### Pressure as a route to a target lattice parameter c in SiSnPb4 (P3m1)

At which pressure does the lattice parameter c of SiSnPb4 (P3m1) reach 22.723 Å, within 0.030 Å? Calculations with PET-MAD-S 1.6 in UPET 0.3.1 answer this. A run can be set up at 0, 1.5, 3 and 4.5 GPa, but not at any other setting.

The first run, at 3 GPa, gives 22.886 Å. So far the result is too high. It is known that pressure usually shortens the lattice parameters. This points to 4.5 GPa as the next setting, which gives 22.735 Å. That meets the target within the tolerance, so the search finishes with two runs.